## Na3Sb (Pmm2): finding the strain along [010] under uniaxial stress that gives the wanted volume per atom

At what strain along [010] under uniaxial stress does the volume per atom of Na3Sb (Pmm2) reach 28.506 Å³, within 0.020 Å³? We answer this with r2SCAN calculations in VASP 6.6.1. Keep the available settings in mind. They are 0, +0.8, +1.6 and +2.4 %, and nothing in between.

We start at +2.4 %. The result is 28.618 Å³. The last value was too high. Since stretching a crystal usually gives it more volume, the right move is toward +1.6 %. The result there is 28.506 Å³. The search ends here, after two runs, since this result meets the target within the tolerance.